# Band gap among crystals that contain tin

We search 13 crystals that contain tin for a band gap of 2.068 eV, within 0.090 eV. The calculations use PBEsol in CP2K. One candidate is done at a time.

From earlier calculations, the mean nearest-neighbour distance is known for every candidate. It is listed below.

```
candidate       structure  mean nearest-neighbour distance (Å)
WSn3Pb3O12             R3                                2.077
TiSnPb2O6           Fm-3m                                2.152
CoSn               P6/mmm                                2.615
MgAgSn       half-Heusler                                2.831
SrCaTiSnO6            I-4                                2.076
Ca3Ta4SnO14          R-3m                                2.048
SiGeSn2O8            C2/m                                1.874
VSn2                 Fddd                                2.799
Si2GeSnO8            Imm2                                1.814
In2CdSnSb4             Cm                                2.833
HfPt2Sn           Heusler                                2.867
Sc3SnC              Pm-3m                                2.436
GeSn3O8               R-3                                1.999
```

The choice rests on earlier results for crystals that contain tin. In these, the band gap mostly falls as the mean nearest-neighbour distance rises.

The first candidate is GeSn3O8. Its band gap comes out at 0.361 eV. Since the result is too low, the next candidate has a smaller mean nearest-neighbour distance. This is Si2GeSnO8, with 1.814 Å. Its result: 2.101 eV. The result is within the tolerance. The search ends with this crystal.